Search over share of Zn replaced by In for a target distance to the site's neighbours of TiZn2Pd (P4/mmm)

We look for the share of Zn replaced by In that brings the distance to the site's neighbours of TiZn2Pd (P4/mmm) to 2.870 Å, to within 0.005 Å, with PBEsol calculations run in VASP. Runs can be done only at 0, 6.25, 12.5 and 25 %.

The first run, at 0 %, gives 2.788 Å. The first run used an end setting of the range and its result was too low, so only settings on one side remain. The next is 12.5 %, which gives 2.868 Å. That meets the target 2.870 Å within the tolerance. Search complete after two runs.